At what share of Si replaced by Ga does the lattice parameter b of PdPtSi2 (Pmn2_1) come to 5.5602 Å? A result within 0.0020 Å is accepted, and each run is made with PET-OMAD-S in UPET. Calculations can be carried out at the following settings only: 0, 6.25, 12.5 and 25 %.

The first run, at 0 %, gives 5.5416 Å. A result that is too low was obtained at the extreme setting used first. Hence only the settings on the remaining side need be considered. With 12.5 %, the value 5.5610 Å is found. At 12.5 %, a value of 5.5610 Å is found, which meets the target. The search is therefore complete. If the results are interpolated, exactly 5.5602 Å is expected at about 11.98 %.